We want to know the pressure for which the volume per atom of Si5Ge2 (Cm) comes to 20.699 Å³ within 0.040 Å³. Calculations with MACE-MPA-0, carried out in MACE, will tell us. Only 0, 1, 2 and 3 GPa are available as settings for the runs, and any answer must be chosen from among them.

A first run at 0 GPa gives a value of 21.163 Å³. Since the value is too high and pressure lowers the volume per atom, there is no need to test settings on the other side. The next run, at 1 GPa, produces 20.910 Å³. Fitting a straight line through the last two runs, we expect the target at about 1.8 GPa, so the next run is at 2 GPa, the nearest possible setting. It gives 20.677 Å³. This lies within the tolerance of the target, so the search ends here.